We determine, with PBEsol calculations in the unnamed code, the share of Ge replaced by Si that brings the density of Ni2PdPtGe4 (Pm) to 10.1 g/cm³ within 0.1 g/cm³. The available settings are limited to 0, 25, 50, 75 and 100 %.

At 50 %, the first run yields 9.2 g/cm³. The result is too low. With only one point the direction is unknown, so the next run is at 100 %, giving 8.3 g/cm³.

The change took the value away from the target, so 25 % is tried next, with 9.7 g/cm³. From a linear estimate through the last two points, the target lies at about 4 %. The run at the nearest available setting, 0 %, gives 10.1 g/cm³. The target value 10.1 g/cm³ is reached within the tolerance, which ends the search.